This section looks for the biaxial strain in the (010) plane at which the mean nearest-neighbour distance of Al4NiPt2Ru (Cmmm) comes to 2.563 Å (to within 0.001 Å). The calculations use PET-OMat-S in UPET. Only the settings -2, -1, 0, +1 and +2 % are available for calculation.

We begin at 0 %, which gives 2.573 Å. The current value is too high. It is known that stretching a crystal usually moves its atoms apart, so the appropriate next step is -1 %, for which the value is 2.567 Å.

Drawing a straight line through the last two results, we expect the target at about -1.7 %. The nearest setting we can use is -2 %. It gives 2.563 Å. The result falls within the tolerance, so no further runs are needed. In all, three runs were made.